Using VASP 6.6.1 with PBEsol, we search for the biaxial strain in the (001) plane at which the in-plane stress of Ga7SbAs6 (I-4m2) equals 1.17 GPa, allowing 0.20 GPa. Runs can be performed at -1.6, -0.8, +0.8 and +1.6 %, but not at any intermediate setting.

At -0.8 %, the first result is -0.90 GPa. Given that more stretching needs more tensile stress, we step from a result that is too low to +1.6 %. There we find 1.63 GPa. A straight line through the last two runs reaches the target at about +1.16 %. The nearest available setting, +0.8 %, gives 0.84 GPa. No available setting meets the tolerance. The neighbours +0.8 % and +1.6 % bracket the target of 1.17 GPa, and +0.8 % comes closest at 0.84 GPa. Linear interpolation puts the target near +1.13 %.